**Finding the pressure at which MgTi2O4 (spinel) reaches a target volume per atom**

The goal is a volume per atom of 10.558 Å³ for MgTi2O4 (spinel), within 0.030 Å³, by adjusting the pressure. The runs below were done with r2SCAN in VASP. The set of settings is fixed at 0, 2.5, 5 and 10 GPa, and runs outside that set are not possible.

At 10 GPa the result is 10.313 Å³. So far the result is too low, and because pressure lowers the volume per atom, the search moves to 5 GPa. That run gives 10.551 Å³. That falls within the tolerance around the target, which ends the search.